Target: a surface energy of 0.87 J/m², within 0.08 J/m², among 11 films with (100) faces. Each candidate is calculated in turn with PBE in VASP 6.6.1.

The candidates and their mean nearest-neighbour distance, taken from earlier calculations:

| candidate | crystal structure | film | mean nearest-neighbour distance (Å) |
|---|---|---|---|
| Tl2CdSnTe4(100) | I-42m | 4.3 Å | 3.02 |
| In5Sb2As3(100) | Imm2 | 6.8 Å | 2.71 |
| IrSi(100) | Pnma | 5.6 Å | 2.36 |
| CoSbS(100) | Pmn2_1 | 9.1 Å | 2.26 |
| Ga3BiAs2(100) | I-4m2 | 8.5 Å | 2.53 |
| FeNi6(100) | C2/m | 8.2 Å | 2.44 |
| Zn4BeSe5(100) | I-4m2 | 7.9 Å | 2.36 |
| ZnHg4Te5(100) | I-4m2 | 9.3 Å | 2.76 |
| ZrTiN(100) | Pmn2_1 | 4.8 Å | 2.03 |
| KMgAs(100) | P4/nmm | 6.9 Å | 2.92 |
| NaMnP(100) | P4/nmm | 3.8 Å | 2.46 |

Earlier results for films with (100) faces show that those with a larger mean nearest-neighbour distance mostly have a lower surface energy. This was used to guide the choice.

A first calculation, for FeNi6(100), gives 2.17 J/m². The value lies above the target. A larger mean nearest-neighbour distance is therefore sought, and KMgAs(100), at 2.92 Å, gives 0.53 J/m². A linear estimate from the last two results places the target near a mean nearest-neighbour distance of 2.82 Å. The closest remaining candidate, ZnHg4Te5(100) at 2.76 Å, gives 0.12 J/m². The rule of thumb fails for ZnHg4Te5(100): its result lies further from the target. The mean nearest-neighbour distance therefore does not decide alone. More candidates follow. To bring the result up, Ga3BiAs2(100) is calculated next, with a smaller mean nearest-neighbour distance of 2.53 Å. It gives 0.41 J/m². Below target, so the next candidate has a smaller mean nearest-neighbour distance: NaMnP(100) at 2.46 Å, giving 0.87 J/m². The crystal sought has been found.